Question: which share of S replaced by Te gives GeS2 (I-42d) a lattice parameter a of 5.629 Å, within 0.005 Å? It is answered by runs with PBEsol in the unnamed code. Runs can be done only at 0, 3.12, 5 and 12.5 %.

A first calculation at 0 % yields 5.594 Å.

Result of the first run: too low, at an extreme setting. That leaves the settings on one side only. Next: 3.12 %, which gives 5.629 Å.

The search therefore ends here, after two runs, with a result close enough to 5.629 Å.